## Finding the pressure at which Zn2Cd3HgTe6 (P3m1) attains a chosen band gap

I sought the pressure at which the band gap of Zn2Cd3HgTe6 (P3m1) reaches 1.07 eV within 0.02 eV, using HSE06@PBE calculations in GPAW. I took the crystal structures from earlier relaxations performed with PBE. Calculations can be carried out only at the following settings: 0, 1.5, 3, 4.5 and 6 GPa.

My first run used 0 GPa and gave a value of 0.96 eV.

My first run, at an end of the range of settings, fell short of the target. With every remaining setting on one side of it, I continued with 3 GPa and obtained 1.18 eV.

From a linear estimate through the last two points, the target should lie at roughly 1.5 GPa. I chose 1.5 GPa as the nearest available setting, which gave 1.08 eV.

This lies within the tolerance around the target of 1.07 eV, so I ended the search after three runs.

Below, each of the runs described above appears in the order in which I performed it.

```
pressure (GPa)  band gap (eV)
0                        0.96
3                        1.18
1.5                      1.08
```